We look among 10 crystals that contain niobium for one with a formation energy of -2.413 eV/atom, within 0.040 eV/atom. The formation energy is calculated for one candidate at a time, with PBE in the unnamed plane-wave code. Earlier calculations provide the following values of mean nearest-neighbour distance.

| candidate | mean nearest-neighbour distance (Å) |
|---|---|
| Nb4W2C3 (C2/m) | 2.16 |
| Nb3CoPd2Ge3 (Amm2) | 2.51 |
| Ti5Nb (Cm) | 2.76 |
| HfNbAlC (P-3m1) | 2.39 |
| Nb4CrCN4 (R3m) | 2.16 |
| TiNbAl2Ru4 (R-3m) | 2.64 |
| HfNbSiGeO8 (Cm) | 1.87 |
| TaNb3Sb2As2 (Cm) | 2.67 |
| Nb2MoN3 (Immm) | 2.18 |
| ZrHf2Nb2N5 (Imm2) | 2.23 |

Among crystals that contain niobium, those with a larger mean nearest-neighbour distance mostly have a higher formation energy, according to earlier results. The search uses this trend.

For HfNbAlC, the first candidate, the formation energy is -0.643 eV/atom. Since the value is too high, we try HfNbSiGeO8. Its mean nearest-neighbour distance of 1.87 Å is smaller. The result is -2.429 eV/atom. This crystal matches the target of -2.413 eV/atom. No further candidates are needed.